The target is a volume per atom of 22.580 Å³, within 0.700 Å³, among 13 crystals of space group Cm. We evaluate the candidates singly with rev-vdW-DF2 in VASP 6.6.1. We start from the mean atomic mass, which the table gives for each candidate.

| candidate | mean atomic mass (u) |
|---|---|
| AlIn3B2N6 | 40 |
| Nb2W2Te7S | 123 |
| GaIn7Se8 | 94 |
| MnBeAsCl | 44 |
| InB5N6 | 21 |
| TiWS4 | 60 |
| CuGeO2 | 42 |
| CuSn7O8 | 64 |
| Ni3BrCl5 | 48 |
| ReWMo2S8 | 68 |
| Bi4Te5Se | 155 |
| ZrSnSe2S2 | 72 |
| Mo2Sn2Se3S5 | 69 |

The search draws on earlier results for crystals of space group Cm, in which the volume per atom is mostly larger where the mean atomic mass is higher.

1. CuSn7O8 comes first and gives 18.025 Å³.
2. Since the value lies below the target, we choose a higher mean atomic mass and calculate GaIn7Se8 (94 u), which gives 29.230 Å³.
3. From a linear estimate, the target lies at a mean atomic mass of about 76 u. Among the candidates left, ZrSnSe2S2 is closest with 72 u, giving 24.549 Å³.
4. The result exceeds the target. We therefore pick ReWMo2S8, whose mean atomic mass is lower at 68 u, and obtain 17.666 Å³.
5. The value falls short, so we move to Mo2Sn2Se3S5, with a higher mean atomic mass of 69 u. It returns 22.434 Å³.

It is the crystal the search is after, so no further candidate is checked.